### The volume per atom of crystals of space group P-62m that contain sulfur: a search for a given value

Calculations with PBE in VASP are performed on one candidate at a time to find which of 16 crystals of space group P-62m that contain sulfur has a volume per atom of 19.7 Å³, within 0.6 Å³.

Each candidate's mean atomic mass, already known, is given in the table below.

```
candidate  mean atomic mass (u)
Bi3Te2S                   152.4
Ga2PtS4                    66.1
MgS5                       30.8
GaS5                       38.3
Dy3GaS2                   103.6
Li2S3                      22.0
Si5S                       28.7
GaBi2Sb3S                 126.4
Al3S4I                     42.0
Mg2BeS3                    25.6
Bi3S5                      98.4
Zn2S                       54.3
As5S                       67.8
BaSr2S3                    68.1
BeSn2S3                    57.1
Mg2OsS6                    47.9
```

In earlier results for crystals of space group P-62m that contain sulfur, crystals with a higher mean atomic mass were mostly found to have a larger volume per atom, and this was taken into account in choosing the next candidate. The search is begun with Bi3S5, giving 23.2 Å³. The result lies above the target. Accordingly, As5S, whose mean atomic mass of 67.8 u is lower, is calculated next and gives 20.0 Å³. The target of 19.7 Å³ is reached within the tolerance, and the search was completed after two runs with this crystal.